The task is to pick, from 9 platinum-doped crystals that contain cobalt, a crystal with a substitution energy of -0.61 eV within 0.03 eV. We calculate the substitution energy with SevenNet-0 in SevenNet 0.13.0, one candidate at a time.

The following table gives the change in volume per atom of the candidates, as found in earlier calculations.

```
candidate,crystal structure,defect,change in volume (%)
Fe9Co7,Pm-3m,"Pt-doped, cell of 32 atoms",2.0
CoNiSi4,P4/mmm,"Pt-doped, cell of 24 atoms",2.5
CoIrSi4,P4/mmm,"Pt-doped, cell of 24 atoms",0.3
NbCo6Mo,P-6m2,"Pt-doped, cell of 24 atoms",2.2
CoGe,P2_13,"Pt-doped, cell of 32 atoms",1.8
FeCo,CsCl type,"Pt-doped, cell of 32 atoms",1.0
TiCo2,cubic Laves,"Pt-doped, cell of 24 atoms",2.8
Nb2MnCoSb2,R3m,"Pt-doped, cell of 24 atoms",2.0
CoNiPdSi6,P3m1,"Pt-doped, cell of 36 atoms",1.9
```

Earlier results help here. Among platinum-doped crystals that contain cobalt, those whose change in volume per atom is larger mostly have a substitution energy that is lower, and this guides the choice.

1. The first candidate is Pt-doped CoGe, and its substitution energy comes out as 0.15 eV.
2. The value lies above the target, so the next candidate should have a larger change in volume per atom. We choose Pt-doped TiCo2 (2.8 %) and obtain -0.59 eV.

It matches the target of -0.61 eV, and the search stops with this crystal.